Task: find the pressure at which the band gap of Ag6AsPS6 (R3) reaches 0.84 eV, within 0.01 eV. Each run calculates the band gap with PBEsol in GPAW 26.7.0. Runs are possible only at 0, 0.5, 1 and 1.5 GPa.

The first run, at 0 GPa, gives 0.90 eV. The first run used an end of the available range and gave a value above the target. Only settings on one side remain, so 1 GPa is run next. It gives 0.77 eV.

A straight line through the last two runs reaches the target at about 0.46 GPa. The nearest available setting, 0.5 GPa, gives 0.84 eV. That is close enough to 0.84 eV, and no further runs are made.